**Searching among crystals that contain niobium for a crystal with a given formation energy**

The task is to pick from 12 crystals that contain niobium one whose formation energy is -0.466 eV/atom, to within 0.030 eV/atom. I run PBE+D3(BJ) calculations in GPAW for one candidate after another. Earlier calculations give the volume per atom of each candidate, as listed below.

| candidate | structure | volume per atom (Å³) |
|---|---|---|
| NbWSe4 | P-6m2 | 20.432 |
| NbPtTe2Se2 | P3m1 | 22.682 |
| NbReWMoS8 | Pmm2 | 17.181 |
| NbW3S8 | Pmm2 | 17.595 |
| Nb3WSeS7 | P3m1 | 18.673 |
| NbBiSe4 | Pmn2_1 | 25.521 |
| ScNbSe4 | P2/m | 22.144 |
| NbSbTe4 | Pmn2_1 | 27.287 |
| TaNb2Se6 | C2/m | 20.764 |
| ZrNbMo4S12 | Cm | 17.765 |
| NbMoS4 | Pmmn | 17.892 |
| NbMoS4 | Pm | 17.607 |

In earlier results for crystals that contain niobium, the formation energy is mostly higher when the volume per atom is larger. This tells me which candidate to try. I begin with NbReWMoS8 and get a formation energy of -0.918 eV/atom. To bring the value up I need a larger volume per atom, so I calculate ScNbSe4 (22.144 Å³) and find -1.099 eV/atom. With ScNbSe4 I went further from the target, contrary to the rule of thumb. The volume per atom alone does not decide the matter, and I go on. Since that falls short, I pick NbSbTe4, with the larger volume per atom of 27.287 Å³. Its result is -0.143 eV/atom. The straight line through the last two results crosses the target at a volume per atom of about 25.549 Å³. I therefore calculate NbBiSe4 (25.521 Å³), which gives -0.484 eV/atom. This crystal is the answer, and I need no further candidates.